**Search among crystals of three elements for a prescribed density**

Calculations with PBE in VASP were performed for one candidate at a time, to identify which of 9 crystals of three elements has a density of 2.11 g/cm³ within 0.20 g/cm³. The candidates and their known values of mean atomic mass are given in the table below.

| candidate | mean atomic mass (u) |
|---|---|
| Lu3BeH3 (Pm-3m) | 77 |
| Cd4SeS3 (P3m1) | 78 |
| ScAl3F (P4mm) | 29 |
| Zr2BeMo3 (P-4m2) | 80 |
| Nb3WC4 (P6/mmm) | 64 |
| Ti2CCl2 (I4/mmm) | 36 |
| Mg3ZrN2 (I4/mmm) | 32 |
| BeCdO2 (P-6m2) | 38 |
| GaSeS2 (P-4m2) | 53 |

Among crystals of three elements, a higher mean atomic mass has mostly gone with a higher density in earlier results, and the selection was made accordingly. Starting with Nb3WC4, the density comes out as 7.84 g/cm³. This is above the target, so a crystal with a lower mean atomic mass was chosen next: ScAl3F, whose mean atomic mass is 29 u. It gives 2.06 g/cm³. With this result within the tolerance, the search is complete. It required two runs.